Calculations with PBEsol, run in the unnamed code, are made one candidate at a time to find which of 13 films that contain zinc reaches an ionisation energy of 4.45 eV, within 0.10 eV.

Earlier calculations give the band gap for every candidate, as shown in the table.

| candidate | crystal structure | film | band gap (eV) |
|---|---|---|---|
| ZnHgSeS(11-20) | R3m | 8.1 Å | 1.20 |
| MgZn2N2(11-20) | P-3m1 | 9.9 Å | 0.44 |
| Zn4CdTe4Se(100) | Imm2 | 8.6 Å | 1.72 |
| ZnMoO4(001) | P2/c | 9.7 Å | 2.69 |
| Zn2BeSe2S(11-20) | P3m1 | 7.6 Å | 2.50 |
| MgZnO2(10-10) | R-3m | 3.5 Å | 1.49 |
| ZnAlNO(100) | Pca2_1 | 11.0 Å | 1.74 |
| Ba3ZnN2O(110) | P4/mmm | 11.5 Å | 0.36 |
| Zn5Te2S3(100) | C2 | 13.4 Å | 1.20 |
| Mg2ZnO3(11-20) | P-3m1 | 6.0 Å | 1.35 |
| LaZnPO(101) | P4/nmm | 7.3 Å | 1.08 |
| Zn2CdHg2Te5(010) | Imm2 | 4.5 Å | 1.50 |
| MgZnHgTe3(100) | Imm2 | 6.7 Å | 1.28 |

For films that contain zinc, earlier results suggest that the band gap and the ionisation energy tend to rise together. Candidates with a larger band gap are therefore expected to have a higher ionisation energy. We start with Ba3ZnN2O(110), which gives 2.35 eV. Too low. A larger band gap should help, so Mg2ZnO3(11-20) (1.35 eV) comes next and yields 4.82 eV. The result lies above the target. The next candidate therefore has a smaller band gap: ZnHgSeS(11-20), at 1.20 eV, which gives 5.70 eV. The result for ZnHgSeS(11-20) moved away from the target, against the rule of thumb, so the band gap does not account for everything. The search goes on. To bring the value down, the search moves to a smaller band gap. With 0.44 eV, MgZn2N2(11-20) is chosen, and it gives 4.43 eV. This crystal meets the target within the tolerance, which ends the search after four runs.